### Crystals of space group P4/mmm: matching a target net spin moment per atom

Among 9 crystals of space group P4/mmm, one with a net spin moment per atom of 1.585 μB is sought. The tolerance is 0.040 μB. Candidates are calculated one after the other with vdW-DF-cx in SIESTA. The volume per atom of every candidate is known from earlier calculations. It is listed below.

```
candidate  volume per atom (Å³)
FeNi                     10.805
CoNi                     10.482
FeCu                     11.419
V2MnFe                   11.528
CaCoO2                   11.243
Co2AgIr                  13.100
Co3Ni                    10.489
NiPt                     12.973
Co6NiPt                  11.156
```

Earlier results for crystals of space group P4/mmm show a trend. Those with a larger volume per atom mostly have a smaller net spin moment per atom. This guides the choice. The rule applies only to crystals of space group P4/mmm.

The first candidate is Co6NiPt. Its net spin moment per atom comes out at 1.371 μB. This lies below the target. The search moves to a smaller volume per atom. The candidate is FeNi (10.805 Å³), and it gives 1.579 μB. This is the crystal sought. The search is complete.